Which share of Be replaced by Al brings the maximum zone-centre vibration frequency of BeRh (CsCl type) to 403.6 cm⁻¹ within 7.0 cm⁻¹? PET-OMAD-S runs in UPET 0.3.1 decide it. Runs are possible only at 0, 33.3, 66.7 and 100 %.

Run 1, at 100 %, gives 313.7 cm⁻¹.

With the first run at an end of the range and its value too low, only one direction is left. Running 33.3 % gives 399.1 cm⁻¹. This lies within tolerance. No further runs are needed.